This search fixes the strain along [0001] under uniaxial stress for which Y2Te2O (P-6m2) reaches a mean nearest-neighbour distance of 2.7454 Å, give or take 0.0008 Å. Calculations: PBE, CP2K. The setup allows runs at -2, -1, 0, +1 and +2 % and at no other settings.

We begin with +1 %, which yields 2.7418 Å.

The current value is too low. Because stretching a crystal usually moves its atoms apart, the search continues with +2 % and gets 2.7458 Å.

That lies close enough to 2.7454 Å, and the search ends after two runs.

We interpolate between runs and find that exactly 2.7454 Å corresponds to about +1.90 %.